Using PET-MAD-S 1.6+D3(BJ) in UPET, the strain along [0001] under uniaxial stress is varied until the maximum zone-centre phonon frequency without LO shift of GaAl3N4 (P3m1) lies within 0.80 cm⁻¹ of 813.31 cm⁻¹. Only the settings -0.8, 0, +0.8 and +1.6 % were available for the runs.

The search begins at 0 %, with a result of 823.61 cm⁻¹. This is too high, and one run does not show which way to go, so a second run is made at +1.6 %. It gives 813.64 cm⁻¹. That result lies close enough to 813.31 cm⁻¹, so no further run is needed.